We search 16 crystals that contain manganese for one with a shear modulus of 88.0 GPa to within 6.0 GPa. Candidates are calculated one after another using MACE-MPA-0 in MACE 0.3.16.

As a starting point, the table below gives the volume per atom of each candidate, taken from earlier calculations.

<table>
<tr><th>candidate</th><th>volume per atom (Å³)</th></tr>
<tr><td>MnCoAs (P-62m)</td><td>13.17</td></tr>
<tr><td>Mn3Al5Cu3Hg (P4mm)</td><td>13.74</td></tr>
<tr><td>Mn2AlInCo4 (R-3m)</td><td>12.62</td></tr>
<tr><td>MnCrB7C (Pm)</td><td>7.27</td></tr>
<tr><td>MnZn5O6 (Cm)</td><td>12.70</td></tr>
<tr><td>NbMnC2 (P6_3/mmc)</td><td>9.85</td></tr>
<tr><td>Mn5Fe3 (I4/mmm)</td><td>10.78</td></tr>
<tr><td>MnFe2Ni7Pd2 (Pmm2)</td><td>12.13</td></tr>
<tr><td>TiMnFe4 (P-6m2)</td><td>12.22</td></tr>
<tr><td>YScMn2O6 (P-3m1)</td><td>12.37</td></tr>
<tr><td>MnMoN2 (P-6m2)</td><td>9.22</td></tr>
<tr><td>Mn3Al2Co3N2 (Pmmm)</td><td>10.68</td></tr>
<tr><td>HfMn2SnO6 (R3)</td><td>12.61</td></tr>
<tr><td>Mn2CuAuSb2 (Cm)</td><td>20.82</td></tr>
<tr><td>Mn2CdFe4Pb (R-3m)</td><td>14.45</td></tr>
<tr><td>Ta2MnFe (P4/mmm)</td><td>14.27</td></tr>
</table>

Earlier results for crystals that contain manganese show a tendency for the shear modulus to be lower when the volume per atom is larger. This is used to guide the selection.

For MnZn5O6, the first candidate, the shear modulus comes out as 35.6 GPa.

This is too low, so a crystal with a smaller volume per atom comes next: MnMoN2, whose volume per atom is 9.22 Å³. It gives 169.1 GPa.

From the last two results, a linear estimate suggests a volume per atom of about 11.33 Å³. We therefore calculate Mn5Fe3, whose volume per atom of 10.78 Å³ is the closest left, and obtain 91.0 GPa.

This crystal matches the target of 88.0 GPa within the tolerance and is the one that was looked for.